Tuning the strain normal to the plane of WMo (Cmmm) by biaxial strain in the (010) plane

Target: a strain normal to the plane of -0.94 % for WMo (Cmmm), within 0.20 %. The setting varied is biaxial strain in the (010) plane, and the strain normal to the plane is calculated with r2SCAN using VASP 6.6.1. Only the following settings can be checked: -2, -1, +1 and +2 %.

At -1 %, the starting point, the result is 0.89 %.

At this stage the value is too high. Given that a crystal that is stretched in a plane usually gets thinner across it, +1 % is the setting to try. It returns -0.89 %. This lies within tolerance of the target of -0.94 %, and the search ends after two runs.